Goal for CsPb2Cl5 (I4/mcm): find the pressure at which its density reaches 4.9 g/cm³, within 0.1 g/cm³. We calculate this with PBE in SIESTA. The available settings are limited to 0, 1, 2 and 3 GPa, and the answer must be sought among these.

At 3 GPa the first run comes out at 5.5 g/cm³. With the value too high and knowing that pressure raises the density, we step over to 1 GPa. That run gives 5.2 g/cm³. Good direction, too small a step. Going further to 0 GPa gives 4.9 g/cm³. Close enough to 4.9 g/cm³, so we're done.

For the record, every run described so far is listed below in the order it was done.

<table>
<tr><th>pressure (GPa)</th><th>density (g/cm³)</th></tr>
<tr><td>3</td><td>5.5</td></tr>
<tr><td>1</td><td>5.2</td></tr>
<tr><td>0</td><td>4.9</td></tr>
</table>